### Finding the strain along [010] under uniaxial stress that gives MgZnO2 (C2/m) a chosen volume per atom

Calculations with MACE-MPA-0 in MACE 0.3.16 determine the strain along [010] under uniaxial stress that brings the volume per atom of MgZnO2 (C2/m) to 9.994 Å³ within 0.010 Å³. Only the settings 0, +1, +2 and +3 % are available for runs.

First run at 0 % gives 9.918 Å³. It is known that stretching a crystal usually gives it more volume. With the value too low, this favours +1 %, which gives 9.966 Å³. The last two runs, joined by a straight line, put the target near +1.6 %. At +2 %, the closest setting available: 10.014 Å³. The available settings cannot reach 9.994 Å³ within tolerance. It falls between the results for the neighbours +1 % and +2 %, of which +2 % is nearer at 10.014 Å³. Linear interpolation suggests a setting of about +1.6 %.